Our candidates are 12 films that contain selenium. The goal is an ionisation energy of 5.83 eV, within 0.06 eV. Each calculation uses PBE in GPAW 26.7.0 and covers one crystal. We did not relax the structures with the same method. That step was done with r2SCAN. Here is the band gap of each candidate, as found in earlier calculations.

| candidate | crystal structure | film | band gap (eV) |
|---|---|---|---|
| MgSe(001) | rock salt | 5.4 Å | 2.382 |
| PbSe(110) | rock salt | 13.2 Å | 0.920 |
| MgZn2Se3(010) | Imm2 | 18.3 Å | 1.934 |
| MgCd2Te2Se(010) | Cm | 4.5 Å | 2.283 |
| SnSeS(110) | Imma | 10.6 Å | 0.621 |
| MgCdSeS(11-20) | P3m1 | 6.3 Å | 2.433 |
| MgHgTeSe(11-20) | R3m | 8.9 Å | 1.477 |
| TlSe(101) | I4/mcm | 8.1 Å | 0.926 |
| SnPbTeSe(100) | P4/nmm | 4.4 Å | 1.090 |
| Zn2BeSeS2(010) | Imm2 | 16.7 Å | 2.645 |
| Zn2TeSe(11-20) | R3m | 8.3 Å | 1.752 |
| Pb2SeS(11-20) | R-3m | 4.3 Å | 1.613 |

Earlier results for films that contain selenium show that those with a larger band gap mostly have a higher ionisation energy. We use this to guide the choice.

We start with Pb2SeS(11-20). The result is 4.57 eV. The result is too low. We move to a larger band gap and take Zn2BeSeS2(010) (2.645 eV). It gives 5.83 eV. It meets the target within the tolerance. We have found our crystal.